The target is a band gap of 0.9 eV, with a tolerance of 0.2 eV, and the candidates are 9 crystals of space group R-3c. Their band gap is calculated individually with r2SCAN in GPAW 26.7.0. Structural relaxation preceded the calculations and was carried out with PBE.

For all candidates the mean atomic mass is available in advance. It is listed below.

```
candidate  mean atomic mass (u)
CuIrO3                       61
Ga2O3                        37
AlGaO3                       29
In2Se3                       93
TaCuO3                       58
GaBO3                        26
LuAlO3                       50
LiBiSe3                      91
InF3                         43
```

Earlier results for crystals of space group R-3c show that those with a higher mean atomic mass mostly have a smaller band gap. This guides the choice of the next candidate.

The first candidate is Ga2O3, whose band gap comes out as 3.0 eV.

Since the value is too high, the search moves to a higher mean atomic mass and takes TaCuO3 (58 u), which yields 0.9 eV.

This is the crystal that was looked for, and the search stops here.